Which biaxial strain in the (0001) plane gives ZnCdHgS3 (P3m1) a density of 5.69 g/cm³, within 0.01 g/cm³? Runs with Stillinger-Weber in LAMMPS 22 Jul 2025 settle it. Calculations are limited to the settings -2, -1, 0, +1 and +2 %.

At +1 %, the first result is 5.62 g/cm³. So far the result is too low, and stretching a crystal usually lowers its density. The search therefore moves to -1 % and obtains 5.76 g/cm³.

From a straight line through the last two points, the target lies at about 0.0 %. At 0 %, the nearest available setting, the run gives 5.69 g/cm³. The result is close enough to 5.69 g/cm³, and the search ends here.